**Searching among crystals that contain chlorine for a crystal with a chosen band gap**

Which of 16 crystals that contain chlorine has a band gap of 1.0 eV, to within 0.2 eV? The band gap is calculated for one candidate after another with PBEsol in Quantum ESPRESSO.

From earlier calculations, formation energy is already known for each candidate:

```
candidate               formation energy (eV/atom)
Ba4ICl3F4 (I4mm)                             -3.22
Cs4GaPCl12 (R-3m)                            -1.45
Cs2AlInBr2Cl4 (I4/mmm)                       -1.60
AlCuAsCl (R3m)                               -0.40
NbNCl (Pmn2_1)                               -1.07
TlPbBrCl2 (Pmma)                             -0.99
Na3LiCl4 (Pm-3m)                             -1.83
Sr10As5Br4Cl (R-3m)                          -1.66
K4Br3Cl (Im-3m)                              -1.84
K2ZnCl2F2 (I4/mmm)                           -2.05
Cs2AgAsCl6 (Fm-3m)                           -1.29
Ba2AuClO2 (R-3m)                             -2.10
CaH2Se3CCl (C2/m)                            -0.47
Rb2CdCl4 (I4/mmm)                            -1.65
Ni2NCl (P-4m2)                                0.04
La2C2BrN4Cl (Pm)                             -1.28
```

Guiding the choice is a rule from earlier results for crystals that contain chlorine: as formation energy rises, band gap mostly falls.

For the first candidate, Ni2NCl, the band gap comes out at 0.0 eV. Too low. Next is AlCuAsCl, whose formation energy of -0.40 eV/atom is lower, with a result of 1.0 eV. The search is complete after two runs, since this crystal meets the target.